At which thickness of a film with (001) faces does the mean nearest-neighbour distance of ThGe2 (Cmcm) reach 2.6743 Å, within 0.0030 Å? We answer this with r2SCAN calculations in the unnamed plane-wave code. We can run the calculation only at 4, 6, 7.9 and 9.9 Å.

The search opens with a run at 6 Å. It yields 2.6996 Å. The value exceeds the target, and one point alone gives no direction. We therefore run at 9.9 Å and find 2.7382 Å. The previous step moves away from the target. We therefore run at 4 Å, on the opposite side, and obtain 2.6761 Å. This meets the target 2.6743 Å within the tolerance and ends the search after three runs.

For reference, the next table gathers all of these runs in the sequence in which they were performed.

```
thickness (Å),mean nearest-neighbour distance (Å)
6,2.6996
9.9,2.7382
4,2.6761
```